### Lattice parameter c of Al2AsP (P-4m2) as a function of share of Al replaced by Ga

At which share of Al replaced by Ga does the lattice parameter c of Al2AsP (P-4m2) reach 5.69 Å, within 0.01 Å? Calculations with GFN1-xTB in tblite are used to find out. Runs can be done only at 0, 25, 50, 75 and 100 %, and at no other settings.

Run one is at 25 % and comes out at 5.58 Å. The value is too low so far. One run is not enough to tell which direction helps, so we try 50 % next, which gives 5.62 Å. Using a straight line through the two latest runs, the estimate is about 94 %. The nearest setting available is 100 %. Result: 5.69 Å. The run at 100 % gives 5.69 Å and meets the target. The search took three runs in total.